Our task is to locate the pressure that brings the Fermi velocity of Nb2C (CdI2 type) to 3.093 ×10⁵ m/s, within 0.008 ×10⁵ m/s, by means of PBEsol calculations in the unnamed plane-wave code. The search is restricted to the settings at which runs can be performed, namely 0, 3, 6 and 12 GPa.

At 12 GPa, the initial run gives 3.209 ×10⁵ m/s. The first run was made at the extreme setting, and the value obtained is too high. Only settings on one side remain, so 6 GPa is taken next. It gives 3.132 ×10⁵ m/s. From a linear estimate based on the last two runs, the target should be reached at about 3.0 GPa. The run at 3 GPa, the nearest possible setting, gives 3.091 ×10⁵ m/s. The result therefore meets the target within the tolerance. In total, three runs were needed.